The goal is a band gap of 3.020 eV, within 0.100 eV. We test 13 crystals of space group P3m1 one by one, using HSE06@PBE in GPAW 26.7.0. Structural relaxation was done separately, with r2SCAN.

For each candidate, the known mean atomic mass is given below.

| candidate | mean atomic mass (u) |
|---|---|
| AlGa2N3 | 35 |
| Na12Zn2SeS7 | 32 |
| Zr2Si3C5 | 33 |
| Al5GaN6 | 24 |
| ZnHgSeS | 94 |
| Mg3Zn3TeS5 | 46 |
| Al5In3As8 | 67 |
| GaB2N3 | 22 |
| LaYIn2O6 | 55 |
| Ga5In3N8 | 50 |
| Mg3Cd3SeS5 | 54 |
| Zn5PbTe6 | 108 |
| ZnPbSeS | 96 |

For crystals of space group P3m1, mean atomic mass and band gap mostly move in opposite directions in earlier results. A higher mean atomic mass therefore suggests a smaller band gap.

For ZnHgSeS, the first candidate, the band gap is 1.185 eV. Below the target, the search moves to a lower mean atomic mass and takes Mg3Cd3SeS5 (54 u). This gives 2.074 eV. Since the value is too low, we try Zr2Si3C5. Its mean atomic mass of 33 u is lower. The result is 1.676 eV. For Zr2Si3C5, the value went the wrong way. The mean atomic mass alone does not decide the result. We continue. Since the value is too low, we try GaB2N3. Its mean atomic mass of 22 u is lower. The result is 4.020 eV. A straight line through the last two results puts the target at a mean atomic mass of about 27 u. Of the remaining candidates, Al5GaN6 comes nearest, at 24 u. It gives 4.863 eV. Against expectation, Al5GaN6 moved the result away from the target. Mean atomic mass is only part of the picture. The search continues. Since the value is too high, we try Na12Zn2SeS7. Its mean atomic mass of 32 u is higher. The result is 3.063 eV. It meets the target within the tolerance. The search ends after six runs.